## The biaxial strain in the (0001) plane needed for a given minimum direct gap of WS2 (R3m)

The aim is to find the biaxial strain in the (0001) plane that brings the minimum direct gap of WS2 (R3m) to 2.157 eV, to within 0.020 eV. Each run is a calculation with GFN1-xTB in tblite 0.8.0. Calculations are available only at -4.5, -3, -1.5 and 0 %.

Starting at -1.5 %, the result is 2.300 eV. As the value exceeds the target and the direction is not yet known, the next run is at -3 %. It gives 2.468 eV.

Drawing a straight line through the last two results puts the target near -0.2 %. The run is made at 0 %, the nearest available setting, and gives 2.159 eV. That is close enough to the target of 2.157 eV, and the search stops here.

The runs are listed here in the order in which they were made.

```
strain (%)  minimum direct gap (eV)
-1.5                          2.300
-3                            2.468
0                             2.159
```